We search for the biaxial strain in the (10-10) plane that brings the minimum direct gap of LiBr (NiAs type) to 4.890 eV within 0.008 eV, using PBE in Quantum ESPRESSO. Runs are available at -3, -2, -1 and 0 % and at no other setting.

We start at -1 % and obtain 4.955 eV. Since the value exceeds the target and one run gives no direction, we add a run at -3 %. It returns 5.058 eV. A straight line through the last two runs reaches the target at about +0.3 %. The nearest available setting, 0 %, gives 4.894 eV. The result lies within the tolerance, which ends the search after three runs.